Search over biaxial strain in its plane for a target electron affinity of W3MoSe8 (single layer)

For W3MoSe8 (single layer), the question was at which biaxial strain in its plane its electron affinity would equal 4.023 eV, within 0.020 eV. It was answered with PBEsol calculations run in VASP 6.6.1. Runs were possible only at 0, +1, +2 and +3 %.

The starting point was 0 %, where the value came out as 3.609 eV. Starting from an extreme setting gave a value that was too low. With every remaining setting on one side, +2 % was tried next, and the result was 3.874 eV. A straight line through the last two runs reached the target at about +3.1 %. The nearest available setting was +3 %, which gave 4.022 eV. The result matched the target of 4.023 eV within the tolerance, and no further runs were made.

The table below lists all runs described above, in the order in which they were made.

| strain (%) | electron affinity (eV) |
|---|---|
| 0 | 3.609 |
| 2 | 3.874 |
| 3 | 4.022 |